### Selecting among crystals of space group F-43m by band gap

The question to be answered is which of 11 crystals of space group F-43m has a band gap of 4.0 eV, within 0.2 eV. The band gap is calculated for one candidate at a time with revPBE in GPAW. The geometries were taken from an earlier relaxation carried out with PBEsol. Below, each candidate is listed together with its known mean atomic mass.

```
candidate,mean atomic mass (u)
TiSiO4,23
BaSrZrPbO6,62
Ga4InAuSe8,87
ScAl6GaN8,24
In2AsP,84
ZnWO4,52
ZnTeO4,43
YScFe4,60
KCaNbPbO6,48
KCaHfNbO6,45
CaLiHfNbO6,41
```

Earlier results for crystals of space group F-43m show a tendency for a higher mean atomic mass to go with a smaller band gap, and this tendency guides the search.

A first calculation is made for In2AsP, giving 0.2 eV.

As the result is too low, CaLiHfNbO6 is taken next, its mean atomic mass of 41 u being lower. The calculation gives 2.6 eV.

The value lies below the target. A candidate with a lower mean atomic mass is therefore needed, and TiSiO4, with 23 u, is calculated, giving 4.0 eV.

The search is concluded here, as this crystal gives the required value.